Working out the shear strain between [110] and [001] needed for a given mean nearest-neighbour distance in AlCo3C (Pm-3m)

We wanted to find the shear strain between [110] and [001] at which AlCo3C (Pm-3m) had a mean nearest-neighbour distance of 1.9951 Å, give or take 0.0005 Å. For that we ran PET-MAD-S 1.6 in UPET 0.3.1. Only the settings 0, +1.5, +3 and +4.5 % are admissible for the calculations.

We started at 0 % and got 1.9967 Å.

That first run, at the outermost setting, gave a value that was too high. Nothing lay past it, so we went the other way to +1.5 %, and the result was 1.9940 Å.

We ran out of settings without a match. The neighbouring settings 0 % and +1.5 % bracketed 1.9951 Å, yet both results missed the tolerance. Of the two, +1.5 % came closest, at 1.9940 Å. Drawing a straight line between them put the target at roughly +0.9 %.